Using VASP with r2SCAN, runs at several values of the biaxial strain in the (11-20) plane are made until the mean nearest-neighbour distance of WO3 (P6/mmm) is within 0.001 Å of 1.920 Å. Runs are available only at the following settings: -1, 0, +1 and +2 %.

The first run, at 0 %, gives 1.906 Å.

So far the result is too low. It is known that stretching a crystal usually moves its atoms apart, which points the search toward +2 %. That run gives 1.920 Å. That falls within the tolerance, which completes the search in two runs.